Searching crystals that contain oxygen for a wanted density

The aim is to find, among 11 crystals that contain oxygen, a crystal whose density is 5.586 g/cm³ within 0.100 g/cm³. We calculate one candidate after another, using PBEsol in GPAW.

The mean atomic mass of each candidate is already known and is listed below.

| candidate | structure | mean atomic mass (u) |
|---|---|---|
| Zn5CdO6 | R3 | 44.6 |
| BaSrTi2O6 | Pmm2 | 41.7 |
| HfZn2SiO6 | R3 | 43.3 |
| Li2TaSbO6 | R-3 | 41.3 |
| Ba2FePbO6 | Fm-3m | 63.4 |
| Pb2SO | R-3m | 115.6 |
| ZrO2 | rutile | 41.1 |
| CdCu2SnO4 | C2/m | 52.8 |
| AlAgO2 | R-3m | 41.7 |
| ZnRh2O4 | spinel | 47.9 |
| WO2 | P4_2/mnm | 71.9 |

Previous results for crystals that contain oxygen point to a simple trend, in which those with a higher mean atomic mass mostly also have a higher density. The choice of candidates follows this trend.

We start with ZrO2, which gives 5.399 g/cm³. The result is below the target, so we pick a crystal with a higher mean atomic mass. HfZn2SiO6, at 43.3 u, gives 7.201 g/cm³. The result is above the target, so we pick a crystal with a lower mean atomic mass. BaSrTi2O6, at 41.7 u, gives 5.631 g/cm³. This is the crystal we were looking for, and the search ends here.